Finding the pressure at which Mg3Al2O6 (R3m) reaches a target band gap

We look for the pressure that brings the band gap of Mg3Al2O6 (R3m) to 4.578 eV (tolerance 0.020 eV), using r2SCAN in VASP. These calculations use structures relaxed earlier with PBEsol. Runs are possible only at 0, 4, 8 and 12 GPa.

Starting at 12 GPa, the calculation returns 4.870 eV. The first run sits at an end of the available range, and its value is too high. This leaves settings on one side only. The next run uses 8 GPa and gives 4.725 eV.

By a straight line through the two latest runs, the target falls at about 3.9 GPa. The closest setting, 4 GPa, yields 4.571 eV. With this result inside the tolerance, the search ends. It takes three runs in all.

This table collects the runs described above and keeps their original order.

| pressure (GPa) | band gap (eV) |
|---|---|
| 12 | 4.870 |
| 8 | 4.725 |
| 4 | 4.571 |